### The band gap of SrCaTi2O6 (Amm2) as a function of biaxial strain in the (001) plane, and where it meets the target

To see at which biaxial strain in the (001) plane SrCaTi2O6 (Amm2) attains a band gap of 2.23 eV, within 0.01 eV, we run a sequence of calculations with PBE in GPAW. The structures used here were not relaxed with the same method. They had been relaxed earlier with r2SCAN. It is worth stating the constraint explicitly: the only settings available for runs are -3, -2, -1 and 0 %.

A first run at 0 % yields 2.14 eV. The first run used a setting at one end of the available range, and its value came out too low. Only settings on one side remain, so the next run uses −1 %. It gives 2.17 eV.

Treating the last two runs as lying on a straight line, the target falls at about −3.0 %. At −3 %, the nearest available setting, we find 2.23 eV. This result is within the tolerance, so the search is finished.

For reference, all of these runs are collected here in the order they were carried out.

```
strain (%)  band gap (eV)
0                    2.14
−1                   2.17
−3                   2.23
```